The question is which of 15 point defects in crystals that contain sulfur has a change in volume per atom of 1.3 %, within 0.3 %. We calculate the change in volume per atom with r2SCAN+D3(BJ) in VASP, one candidate at a time.

From earlier calculations, we already know the distance to the site's neighbours of each candidate:

```
candidate	crystal structure	defect	mean distance to neighbours (Å)
TaS2	P6_3/mmc	Cl-doped, cell of 24 atoms	2.59
WMoSeS3	P3m1	Bi-doped, cell of 24 atoms	2.63
WS2	P6_3/mmc	Zn-doped, cell of 24 atoms	2.46
NbW3Se6S2	P3m1	Br-doped, cell of 36 atoms	2.63
NbW3SeS7	P3m1	Cl-doped, cell of 36 atoms	2.52
Sn2Se3S	P2/m	Cl-doped, cell of 24 atoms	2.79
MoSeS	P6_3mc	Nb-doped, cell of 24 atoms	2.50
Mo2Se3S	P-3m1	Sn-doped, cell of 36 atoms	2.64
Ta2WMoS8	Pmm2	12.5% Cl	2.51
Cd3Hg3SeS5	P3m1	20% Bi	2.90
ZrMoS4	R3m	Ta-doped, cell of 24 atoms	2.45
Nb2CS2	R-3m	Cl-doped, cell of 35 atoms	2.60
HfSeS	P-3m1	I-doped, cell of 24 atoms	2.94
TiSnSeS3	P3m1	Zr-doped, cell of 36 atoms	2.61
ZrTiSeS3	P3m1	Bi-doped, cell of 24 atoms	3.08
```

We can lean on what is known for point defects in crystals that contain sulfur. There, those with a larger distance to the site's neighbours have mostly shown a larger change in volume per atom, and this guides the choice.

1. So we try Nb-doped MoSeS first, and the change in volume per atom is 0.5 %.
2. The value is below the target, so we move to Cl-doped TaS2, with its larger distance to the site's neighbours of 2.59 Å. It gives 0.4 %.
3. The rule of thumb doesn't hold for Cl-doped TaS2: the result got further from the target, so other things matter besides the distance to the site's neighbours. Since that's too low, we look for a larger distance to the site's neighbours. For Sn-doped Mo2Se3S the distance to the site's neighbours is 2.64 Å, and the result is 2.3 %.
4. Fitting a straight line through the last two results gives a distance to the site's neighbours near 2.61 Å. We pick Zr-doped TiSnSeS3, at 2.61 Å, the nearest one left, and get 1.3 %.

So this crystal is the match, and the search ends after four runs.